Using PBE in CP2K 2026.2, I went through 9 crystals of space group Pmmm one at a time to find one with a Fermi velocity of 9.110 ×10⁵ m/s, allowing 0.200 ×10⁵ m/s. Earlier calculations had given the volume per atom for every candidate, listed below.

| candidate | volume per atom (Å³) |
|---|---|
| AlCuIr | 16.609 |
| NiRu3 | 13.201 |
| VWSi2 | 13.747 |
| TiCoCuPt | 13.291 |
| AlCuAg | 18.460 |
| AlCuRh | 16.407 |
| ZrMoSiGe | 16.922 |
| TaCoRhRu | 13.935 |
| HfNbSi2 | 16.722 |

In earlier results for crystals of space group Pmmm, the Fermi velocity was mostly higher when the volume per atom was larger, which I used to pick the next candidate.

I started with TaCoRhRu, which gave 3.682 ×10⁵ m/s.

The result was below the target, so the next candidate needed a larger volume per atom. I chose ZrMoSiGe (16.922 Å³), which gave 5.361 ×10⁵ m/s.

That was too low, so I took a crystal with a larger volume per atom next: AlCuAg, with a volume per atom of 18.460 Å³. It gave 9.165 ×10⁵ m/s.

Since that was close enough to 9.110 ×10⁵ m/s, this crystal was the one sought.